You vary the thickness of a film with (10-10) faces for CsC8 (P6/mmm) until its work function comes to 4.23 eV within 0.07 eV. The calculations run in VASP with PBEsol. For this task, you pick your runs from 4.3, 8.6, 12.9 and 17.2 Å and from nothing else.

At 17.2 Å, the first calculation yields 2.86 eV. The first value is too low, and the setting behind it already lies at the edge of the range. The remaining candidates all lie on one side, and 8.6 Å comes next. It yields 2.89 eV. The last step went the right way but not far enough, so the next run goes further, to 4.3 Å. It gives 4.19 eV. The value is within the tolerance, and the search ends after three runs.

For reference, the table below repeats each run from this section in the order in which it was performed.

```
thickness (Å),work function (eV)
17.2,2.86
8.6,2.89
4.3,4.19
```